Objective: find the biaxial strain in the (001) plane at which the in-plane stress of AlGa5AsP5 (Cm) reaches −0.626 GPa within 0.100 GPa. Each run is a MACE-MPA-0 calculation in MACE 0.3.16. Runs are available only at the following settings: -1, -0.5, +0.5 and +1 %.

At −1 %, the calculated value is −1.266 GPa.
Because more stretching needs more tensile stress, and the value obtained so far is too low, the search moves to −0.5 %. This run gives −0.617 GPa.
The search is terminated: the tolerance is satisfied after two runs.
Interpolating between the calculated points, −0.626 GPa corresponds to a setting of about −0.507 %.